The question is which of 12 films that contain gallium has an ionisation energy of 4.75 eV to within 0.03 eV. The ionisation energy is obtained candidate by candidate from PBEsol calculations in GPAW.

We begin from the mean nearest-neighbour distances obtained in earlier calculations, shown for each candidate in the table that follows.

```
candidate          crystal structure    film  mean nearest-neighbour distance (Å)
GaAlAs2(11-20)                  P3m1  10.0 Å                                2.441
ZnGa2S4(101)                   I-42m  18.6 Å                                2.276
GaAlSb2(11-20)                   R3m   8.7 Å                                2.644
Ga2In2SbAs3(010)                  Cm   6.3 Å                                2.535
GaIn2SbAs2(11-20)               P3m1   4.3 Å                                2.544
GaInS3(110)                     C2/m  11.0 Å                                2.315
Ga2InSb3(11-20)                 P3m1   4.4 Å                                2.640
Ga2SeS(100)                   Pmn2_1   5.6 Å                                2.332
GaAs(10-10)                 wurtzite  10.4 Å                                2.432
AlGa2InS6(010)                    Cm   7.4 Å                                2.278
Ga3AlAs4(11-20)                 P3m1   4.0 Å                                2.408
AlGa2In2As5(010)                  Cm   4.1 Å                                2.452
```

Since earlier results for films that contain gallium show that a larger mean nearest-neighbour distance mostly comes with a lower ionisation energy, we choose the next candidate with this in mind. Beginning with Ga2SeS(100), we find an ionisation energy of 5.44 eV. Since the result is above the target, we turn to a crystal with a larger mean nearest-neighbour distance, namely Ga2In2SbAs3(010) (2.535 Å). It gives 4.87 eV. A straight line through the last two results puts the target at a mean nearest-neighbour distance of about 2.578 Å. Of the candidates left, GaIn2SbAs2(11-20) comes nearest with 2.544 Å, and it gives 5.09 eV. With GaIn2SbAs2(11-20), the value moved away from the target instead of towards it, which shows that the mean nearest-neighbour distance is not the only factor. We continue the search. Since the result is above the target, we turn to a crystal with a larger mean nearest-neighbour distance, namely GaAlSb2(11-20) (2.644 Å). It gives 4.74 eV. We have therefore found the crystal in question and can stop here.